The search looks among 14 crystals of space group P2_1/c that contain oxygen for one with a density of 5.6 g/cm³, to within 0.2 g/cm³. Candidates are calculated one after the other with r2SCAN in the unnamed plane-wave code. The table below gives the mean atomic mass of every candidate, which is known in advance.

| candidate | mean atomic mass (u) |
|---|---|
| SiO2 | 20.03 |
| Ag2SO3 | 49.30 |
| CO2 | 14.67 |
| AlWO4 | 45.80 |
| ScAl2InO6 | 30.97 |
| ZrO2 | 41.07 |
| SrMgO4 | 29.32 |
| ZrTiO4 | 33.85 |
| HfGeO4 | 52.52 |
| La2YScO6 | 50.77 |
| MgSc2GeO6 | 28.28 |
| V2O5 | 25.98 |
| RbCOF3 | 28.41 |
| Li2SO4 | 15.71 |

In earlier results for crystals of space group P2_1/c that contain oxygen, mean atomic mass and density have mostly risen together, a higher mean atomic mass going with a higher density. This helps decide which candidate to try.

The first candidate is AlWO4, with a density of 7.5 g/cm³.

The result is above the target. The next candidate, ScAl2InO6, has a lower mean atomic mass of 30.97 u and gives 4.7 g/cm³.

By a linear estimate from the last two results, the target lies near a mean atomic mass of 35.74 u. The closest remaining candidate is ZrTiO4 (33.85 u), which gives 4.9 g/cm³.

A linear estimate places the target at a mean atomic mass of about 43.93 u. The nearest candidate still available is ZrO2, with 41.07 u, and its result is 5.8 g/cm³.

Since the value is within the tolerance, this crystal is the answer, and no further crystals need to be checked.